At which pressure does NaInTe2 (I4/mcm) have a density of 5.157 g/cm³, within 0.020 g/cm³? To find out, we run MACE-MPA-0 calculations in MACE at several settings. Calculations are available only at 0, 0.5, 1 and 2 GPa, so the answer has to be chosen from among these settings.

We begin at 0 GPa and obtain 5.033 g/cm³. As the value we have is too low, we use the fact that pressure raises the density to decide where to go next. This points to 1 GPa, for which the calculation gives 5.255 g/cm³. A linear estimate based on the last two runs gives about 0.56 GPa. The nearest possible setting, 0.5 GPa, yields 5.149 g/cm³. This is within the tolerance, so the search ends here after three runs.